To find a crystal among 15 crystals of space group Cm whose band gap equals 0.429 eV within 0.020 eV, we calculated the band gap candidate by candidate using PBEsol+D3 in GPAW. Prior to these calculations, the crystal structures were relaxed with PBE+D3(BJ). For all candidates, the mean atomic mass is available in advance and is summarized below.

| candidate | mean atomic mass (u) |
|---|---|
| SiGeP2 | 40.7 |
| InBi2SbSe6 | 112.8 |
| InBi2SbTe6 | 142.0 |
| In2SeS | 85.2 |
| Se3S5 | 49.7 |
| Sn3Se4S2 | 81.8 |
| Bi3SbTe6 | 151.4 |
| GaIn3Se4 | 91.3 |
| AlB3P2N2 | 18.7 |
| InSb3Te5Se | 119.7 |
| As4P3Br3 | 63.2 |
| BiSb3Te5Se | 129.1 |
| In4TeSe2S | 97.1 |
| In6Te2Se3S | 101.1 |
| Bi2Sb2Te3Se3 | 128.1 |

For crystals of space group Cm, a higher mean atomic mass has mostly been found alongside a smaller band gap in earlier results, which informed the order in which candidates were examined.

For the first candidate, Bi3SbTe6, we obtain a band gap of 0.161 eV.

The value falls short of the target, and we therefore selected InSb3Te5Se, whose mean atomic mass of 119.7 u is lower. Its calculation gives 0.000 eV.

Against the rule of thumb, InSb3Te5Se yields a value further from the target, so the mean atomic mass alone cannot account for the trend. We continued with the candidates still left. As the value lies below the target, the search continued with Sn3Se4S2, which has a lower mean atomic mass of 81.8 u and gives 0.495 eV.

Going by a linear estimate through the last two results, the target lies at a mean atomic mass near 86.9 u. Among the remaining crystals, In2SeS is closest with 85.2 u, and it gives 0.429 eV.

This candidate is accordingly the crystal in question, which brought the search to an end.